### Finding a crystal with a given density among crystals that contain vanadium

This example searches among 13 crystals that contain vanadium. The goal is a density of 8.584 g/cm³, within 0.200 g/cm³. Each run calculates one candidate with rSCAN in VASP.

Each candidate comes with a known mean atomic mass, shown in the table.

```json
[
  {"candidate": "La2VMoN4 (P-6m2)", "mean atomic mass (u)": 60.09},
  {"candidate": "TiVSiGe (Pmm2)", "mean atomic mass (u)": 49.88},
  {"candidate": "V2GeC (P6_3/mmc)", "mean atomic mass (u)": 46.63},
  {"candidate": "Ta2Nb3VN6 (P3m1)", "mean atomic mass (u)": 64.63},
  {"candidate": "VMo (CsCl type)", "mean atomic mass (u)": 73.45},
  {"candidate": "VIrSi (half-Heusler)", "mean atomic mass (u)": 90.42},
  {"candidate": "VRuSi (half-Heusler)", "mean atomic mass (u)": 60.03},
  {"candidate": "VMoC2 (P-3m1)", "mean atomic mass (u)": 42.73},
  {"candidate": "VC (rock salt)", "mean atomic mass (u)": 31.48},
  {"candidate": "Ta3VN4O4 (Cm)", "mean atomic mass (u)": 59.48},
  {"candidate": "V2Si2O7 (Fd-3m)", "mean atomic mass (u)": 24.55},
  {"candidate": "HfVN2 (P-6m2)", "mean atomic mass (u)": 64.36},
  {"candidate": "Zr2Hf2VN5 (R-3m)", "mean atomic mass (u)": 66.04}
]
```

To choose, we look at earlier results for crystals that contain vanadium. There, a higher density mostly goes with a higher mean atomic mass. We start with V2Si2O7. The result is 4.755 g/cm³. The value is below the target. The next candidate should have a higher mean atomic mass. We take VRuSi, whose mean atomic mass is 60.03 u. The result is 6.514 g/cm³. We are too low. A crystal with a higher mean atomic mass should help. VMo has 73.45 u and gives 8.547 g/cm³. This matches the target of 8.584 g/cm³, so this crystal is the answer.